The question now is at which biaxial strain in the (100) plane the in-plane stress of ZnGeSn2O4 (Cm) reaches 3.09 GPa, to within 0.30 GPa. I answer it with MACE-MPA-0 calculations in MACE 0.3.16. The runs I have available cover -2.4, -1.2, +1.2 and +2.4 % and nothing in between.

To start, I take -2.4 % and get -3.60 GPa. I have a value that is too low. Because more stretching needs more tensile stress, the next setting to try is -1.2 %, and it yields -1.68 GPa. That moved in the right direction, though not far enough. The next run is at +1.2 %, further on, and gives 1.49 GPa. Drawing a straight line through the last two results, I expect the target near +2.4 %. I take the closest available setting, +2.4 %, and get 2.90 GPa. This is close enough to the target of 3.09 GPa, and the search ends after four runs.